Which of the crystals that contain germanium has the wanted band gap

Find which of 14 crystals that contain germanium has a band gap within 0.20 eV of 2.68 eV. Each candidate is calculated in turn, using PBEsol in SIESTA. Structural relaxation had been carried out beforehand with r2SCAN.

Each candidate's mean atomic mass is already available and is listed here.

| candidate | structure | mean atomic mass (u) |
|---|---|---|
| Hf2GeO6 | Immm | 58.4 |
| HfGeO4 | P2_1/c | 52.5 |
| Zr2SiGeO8 | I-4 | 34.3 |
| Cd2GeSnAsP3 | Pc | 73.0 |
| Ti2SiGeO8 | Immm | 27.0 |
| HfSi3Ge2N8 | Pm | 37.1 |
| La2SiGeO7 | Cm | 44.6 |
| TiWSiGe | Pmm2 | 83.1 |
| GeBi2Te2S2 | Imm2 | 115.7 |
| GeO2 | rutile | 34.9 |
| Cu2GeS3 | Imm2 | 49.3 |
| HfSi3Ge2N8 | Cc | 37.1 |
| Ge3Sn | R3m | 84.1 |
| Zn2GeSnO6 | R3 | 41.8 |

Earlier results suggest that, for crystals that contain germanium, a higher mean atomic mass usually comes with a smaller band gap, so we choose accordingly. We begin with Ge3Sn, which gives 0.00 eV. Too low, so Zn2GeSnO6 is tried next, with its lower mean atomic mass of 41.8 u. Result: 1.86 eV. Too low. We therefore take Zr2SiGeO8, whose mean atomic mass is lower (34.3 u), and obtain 3.95 eV. The result is too high, so a crystal with a higher mean atomic mass comes next: HfSi3Ge2N8 (Pm), with a mean atomic mass of 37.1 u. It gives 2.59 eV. The result agrees with the target of 2.68 eV within the tolerance, so this is the crystal sought.